**The biaxial strain in the (0001) plane at which Al2BP3 (P3m1) reaches a given lattice thermal conductivity at 300 K**

This part of the data set asks at which biaxial strain in the (0001) plane the lattice thermal conductivity at 300 K of Al2BP3 (P3m1) reaches 30.10 W/(m K), within 0.70 W/(m K). The answer comes from calculations with PBEsol in VASP. The data set contains runs for -2.4, -1.6, -0.8 and 0 %, and for no other settings.

Starting at 0 %, the calculation gives 28.58 W/(m K).

The search started at one end of the available settings. That first value is too low, so the remaining candidates all lie on one side, and −0.8 % comes next. Its result is 31.92 W/(m K).

The search ends without a match. Of the available settings, −0.8 % and 0 % are neighbours, and their results fall on either side of 30.10 W/(m K). Neither lies within the tolerance. The nearer one is 0 %, at 28.58 W/(m K). Interpolating linearly between them gives about −0.36 % for the target.